The question is at which biaxial strain in the (110) plane the minimum direct gap of La2Ti2O7 (Fd-3m) reaches 3.14 eV, within 0.01 eV. Calculations with r2SCAN in GPAW are used to answer it. No settings other than 0, +1, +2 and +3 % could be computed in this series.

The initial run at 0 % returned 3.28 eV. Because the first run was made at the extreme setting and its result was too high, the search can proceed in one direction only. The run at +1 % followed and gave 3.21 eV.

A linear estimate from the last two results places the target near +2.0 %. The run at +2 %, the closest setting available, gave 3.14 eV. The target is thus met within the tolerance, and the search concludes.